Selecting from crystals of two elements by effective hole mass

The question is which of 10 crystals of two elements has an effective hole mass of 1.882 mₑ to within 0.080 mₑ. The effective hole mass is obtained candidate by candidate from LDA calculations in VASP 6.6.1. From earlier calculations, the minimum direct gap of each candidate is already known, and the values are listed below.

| candidate | structure | minimum direct gap (eV) |
|---|---|---|
| MgO | P4_2/mnm | 3.54 |
| GaAs | wurtzite | 0.52 |
| SiO2 | rutile | 5.67 |
| CaCl2 | fluorite | 4.47 |
| CdTe | zinc blende | 0.63 |
| Ta2O5 | Cmmm | 2.67 |
| AlSb | wurtzite | 0.97 |
| Li3Sb | Fm-3m | 2.71 |
| TiO2 | C2/m | 2.98 |
| BeS | zinc blende | 5.54 |

Within crystals of two elements, those with a larger minimum direct gap have in earlier results mostly shown a larger effective hole mass, so the minimum direct gap serves as a guide when choosing among the candidates.

We start with GaAs and obtain an effective hole mass of 0.090 mₑ.

That is too low, so the next candidate should have a larger minimum direct gap: MgO, with 3.54 eV, which gives 1.850 mₑ.

We have therefore found the crystal in question and can stop here.